The aim here is to identify, among 10 single layers, a crystal whose electron affinity equals 0.93 eV within 0.20 eV. Candidates are calculated one after another with revTPSS in VASP. The crystal structures had been relaxed beforehand with r2SCAN+D3(BJ).

The band gap of each candidate is known from earlier calculations and is listed below.

| candidate | band gap (eV) |
|---|---|
| BiI3 | 2.73 |
| AuBr | 2.16 |
| As2Se3 | 0.75 |
| WS2 | 1.85 |
| Zr2Se3S | 0.65 |
| FeSn2C6N6 | 3.90 |
| In2TeSe | 1.55 |
| ZrSn3Se8 | 0.33 |
| ZrSn3S8 | 0.86 |
| Mg2H2O3 | 3.03 |

Among single layers, a larger band gap has in earlier results mostly gone together with a smaller electron affinity. The search draws on this tendency.

The first candidate is As2Se3, for which the electron affinity comes out as 4.37 eV.

Being too high, this value points to a crystal with a larger band gap. Mg2H2O3, with 3.03 eV, is calculated next and gives 0.83 eV.

With this value, the crystal meets the target of 0.93 eV and the search is complete after two runs.